Question: at which biaxial strain in the (001) plane does the band gap of SrHfO3 (I4/mcm) reach 4.15 eV, within 0.01 eV? Calculations with PBE in CP2K answer it. The only available settings are 0, +1.5, +3 and +4.5 %.

First run at +4.5 %: 3.84 eV. The opening run took the outermost setting and fell short of the target. This leaves a single direction open. Moving to +1.5 % gives 4.07 eV.

Drawing a straight line through the last two results puts the target near +0.5 %. The closest available setting is 0 %, which gives 4.14 eV. The result is within tolerance, which ends the search after three runs.

For reference, here are all runs described above, in the order they were made:

```
strain (%)  band gap (eV)
4.5                  3.84
1.5                  4.07
0                    4.14
```